Here is how I searched the 9 crystals that contain indium for one with an elastic constant C33 of 178 GPa, to within 7 GPa. Each elastic constant C33 was calculated separately with PBEsol in VASP.

From earlier calculations, the volume per atom of each candidate is already known, as the table below shows.

| candidate | volume per atom (Å³) |
|---|---|
| Sc2InBN4 (P4/mmm) | 11.14 |
| GaInCu2O4 (R-3m) | 12.30 |
| AlInO3 (R-3) | 10.56 |
| AlGaIn2O6 (R-3) | 10.53 |
| AlIn2Sb2P (P3m1) | 29.58 |
| YAl2InN4 (P-42m) | 13.29 |
| AlIn2AsP2 (P3m1) | 24.52 |
| GaIn2N3 (P3m1) | 14.12 |
| Al2Ga3InP6 (R3) | 21.02 |

The choice was guided by earlier results for crystals that contain indium, where those with a larger volume per atom mostly have a lower elastic constant C33.

To begin with I took YAl2InN4, which gave 219 GPa.

That is too high, so next I took a crystal with a larger volume per atom: GaIn2N3, whose volume per atom is 14.12 Å³. It gave 291 GPa.

GaIn2N3 did not behave as the rule of thumb suggested and moved the result away from the target. Evidently the volume per atom is not the whole story, and I kept going. Since the result was above the target, I moved to Al2Ga3InP6, with a larger volume per atom of 21.02 Å³, and got 173 GPa.

This is therefore the crystal the search was meant to find, reached after three runs.